Calculations with PBE in GPAW 26.7.0 are used to determine the thickness of a film with (100) faces at which the mean nearest-neighbour distance of Cs2Se3 (Cmc2_1) equals 2.883 Å, within 0.003 Å. It is assumed that runs are possible at 4.1, 8.1, 12.2 and 16.2 Å and at no other settings.

At 4.1 Å, the calculation yields 2.814 Å. The value from the first run, made at a limiting setting, is too low. The search is thus confined to one side, and 12.2 Å is tried next, giving 2.876 Å. The change was in the right direction but too small. A run at 16.2 Å, further along, yields 2.883 Å. This is within the tolerance, and the search is ended.